Which strain along [010] under uniaxial stress gives Ba2CuO3 (Immm) a volume per atom of 17.204 Å³? A deviation of up to 0.020 Å³ is accepted. The volume per atom is calculated with r2SCAN in VASP. The available settings are -2.4, -1.2, 0, +1.2 and +2.4 %. No others can be computed.

We start at 0 % and get 17.023 Å³. The result is too low, and stretching a crystal usually gives it more volume. So +2.4 % is the next setting. It yields 17.207 Å³. This meets the target, 17.204 Å³, within the tolerance. The search took two runs.